Using r2SCAN in VASP 6.6.1, the formation energy of 12 crystals of three elements is calculated one candidate at a time until one lies within 0.1000 eV/atom of -0.5138 eV/atom. For each candidate, the mean nearest-neighbour distance from earlier calculations is given in the table.

\begin{tabular}{lrr}
\hline
candidate & structure & mean nearest-neighbour distance (Å) \\
\hline
CaMg2Se3 & P-3m1 & 2.783 \\
TiGeO4 & Cmmm & 1.913 \\
Ge3SnSe4 & Pmmm & 2.826 \\
V4C3N & Pm-3m & 2.070 \\
Ti3SiO8 & Immm & 1.854 \\
PdSbSe & P2\_13 & 2.652 \\
TiV3W8 & P-4m2 & 2.750 \\
MgTiO3 & Cm & 1.936 \\
Ba3CdO4 & Amm2 & 2.470 \\
YInP2 & P4/mmm & 2.797 \\
MgCd2O3 & Cm & 2.062 \\
VGaS2 & R-3m & 2.420 \\
\hline
\end{tabular}

For crystals of three elements, earlier results indicate that the formation energy is mostly higher where the mean nearest-neighbour distance is larger. The choice of candidates follows this.

The search begins with TiGeO4. Its formation energy is -2.5866 eV/atom. The result falls short of the target. The next candidate therefore has a larger mean nearest-neighbour distance: PdSbSe (2.652 Å), which gives -0.4498 eV/atom. The crystal matches the target value -0.5138 eV/atom within the tolerance, which ends the search.